At which pressure does the lattice parameter c of Zr3TiS8 (Amm2) come to 12.5177 Å, within 0.0100 Å? We answer this with PBE runs in VASP. The only settings we can calculate are 0, 1.5, 3 and 4.5 GPa.

At 4.5 GPa the calculation returns 12.4480 Å. We know that pressure usually shortens the lattice parameters. With the value too low, the next setting is 1.5 GPa, and it returns 12.6102 Å. We fit a straight line to the last two runs, which hits the target near 3.2 GPa. The run at 3 GPa, closest to that, gives 12.5237 Å. This meets the target of 12.5177 Å, so no further runs are needed.